Calculations with r2SCAN in the unnamed code are used to find the biaxial strain in the (0001) plane at which the density of AlCuC2O6 (R-3) equals 3.817 g/cm³ within 0.006 g/cm³. Only the settings -1.5, -0.75, 0, +0.75 and +1.5 % are available for calculation, and no values in between can be run.

Starting at 0 %, the result is 3.846 g/cm³.

It is known that stretching a crystal usually lowers its density. Because the current value is too high, the next run used +1.5 % and obtained 3.784 g/cm³.

By a straight line through the last two runs, the target lies at about +0.70 %. Taking the nearest setting, +0.75 %, the result is 3.815 g/cm³.

At +0.75 %, the value of 3.815 g/cm³ meets the target of 3.817 g/cm³, after three runs in all.